To find which of 17 crystals of space group R-3m reaches an elastic constant C11 of 143 GPa within 10 GPa, we ran PET-OMat-S calculations in UPET 0.3.1, one candidate at a time.

Earlier calculations had given the mean nearest-neighbour distance for every candidate, as shown in the following table.

| candidate | mean nearest-neighbour distance (Å) |
|---|---|
| FeNi2Pt | 2.52 |
| MnFeCo3Pt3 | 2.65 |
| Nb6MoN7 | 2.20 |
| Sc4AlN5 | 2.21 |
| Li4InAgPb2 | 2.88 |
| CrMoC2 | 2.10 |
| CoPd6Pt | 2.65 |
| Sc2CN | 2.29 |
| Ge8Te4SeS3 | 2.83 |
| LaCo2Si | 2.49 |
| CoAuSi4 | 2.36 |
| ZrTaW2Mo4 | 2.75 |
| BaSnS2 | 3.06 |
| Al2Ni3P | 2.37 |
| TaWN | 2.19 |
| SnPbSe2 | 3.05 |
| ScVAs2 | 2.59 |

For crystals of space group R-3m, earlier results indicated that the elastic constant C11 is mostly lower where the mean nearest-neighbour distance is larger. The choice was guided by this.

We started with Al2Ni3P, which gave 234 GPa. Too high. The next candidate, ScVAs2, had a larger mean nearest-neighbour distance of 2.59 Å and came out at 142 GPa. The result was within the tolerance, and the search ended with this crystal.